Target band gap: 8.571 eV, within 0.100 eV. Candidates: 10 crystals that contain hydrogen. Calculated one by one, G0W0@PBE, VASP. Note on geometry. Relaxed earlier with PBE+D3(BJ), a different method. Each candidate's mean atomic mass is already available. Here it is.

| candidate | mean atomic mass (u) |
|---|---|
| H2O (I4_1/amd) | 6 |
| LiLaH2F2 (R3m) | 31 |
| LiYH2F2 (R3m) | 23 |
| LiHO (Cmcm) | 8 |
| LiHO (R3m) | 8 |
| HfSb2H2O6 (P-3m1) | 47 |
| Cs2CaH2Cl2 (P4/mmm) | 54 |
| MgH2O2 (P-3m1) | 12 |
| Mg4H2O5 (P-3m1) | 16 |
| CdH2O2 (P-3m1) | 29 |

Among crystals that contain hydrogen, earlier results link a higher mean atomic mass to a smaller band gap in most cases. The choice follows this.

First candidate: LiLaH2F2. Band gap: 4.529 eV.

This is below the target, so a crystal with a lower mean atomic mass is next: H2O, with 6 u. It gives 8.614 eV.

That matches the target of 8.571 eV. This is the crystal we looked for.